The band gap of 9 crystals that contain hydrogen is calculated one by one with PBE+D3(BJ) in VASP until one comes to 3.4 eV within 0.2 eV.

For each candidate, the volume per atom is known from earlier calculations:

| candidate | structure | volume per atom (Å³) |
|---|---|---|
| BH12C3N | R3m | 7.77 |
| TiHSe2 | P-3m1 | 15.09 |
| RbH | rock salt | 26.17 |
| Na3TeH | Pm-3m | 20.03 |
| H7C2SN | Cc | 9.37 |
| H3C2 | C2/m | 9.34 |
| NaH | CsCl type | 12.15 |
| PH12C6SN3 | R3m | 8.87 |
| BH8C2N | P-1 | 7.95 |

In earlier results for crystals that contain hydrogen, those whose volume per atom is larger mostly have a smaller band gap. The selection follows this rule, restricted to crystals that contain hydrogen.

Starting with NaH, the calculated band gap is 1.5 eV.

The next candidate, BH12C3N, has a smaller volume per atom of 7.77 Å³ and gives 6.4 eV.

A straight line through the last two results puts the target at a volume per atom of about 10.45 Å³. H7C2SN comes nearest among those left (9.37 Å³) and gives 3.7 eV.

No untried candidate has a volume per atom between 9.37 Å³ and 12.15 Å³, the interval indicated by the search rule and the results obtained. The search stopped after three runs. Closest value: 3.7 eV, for H7C2SN.